## Finding the strain along [001] under uniaxial stress that gives HfTiO4 (P2/c) a chosen density

Target: a density of 7.157 g/cm³ for HfTiO4 (P2/c), within 0.005 g/cm³. The setting to vary is the strain along [001] under uniaxial stress. All runs use MACE-MPA-0 in MACE. The search is limited to -1, -0.5, 0, +0.5 and +1 %. Runs cannot be made at any other setting.

The search starts at 0 %. The result is 7.107 g/cm³. The value so far is too low. It is known that stretching a crystal usually lowers its density. The next setting is therefore -0.5 %. It gives 7.131 g/cm³.

A linear estimate from the last two runs points to about -1.04 %. The closest setting that can be used is -1 %. The result there is 7.156 g/cm³. This is within the tolerance. The search ends.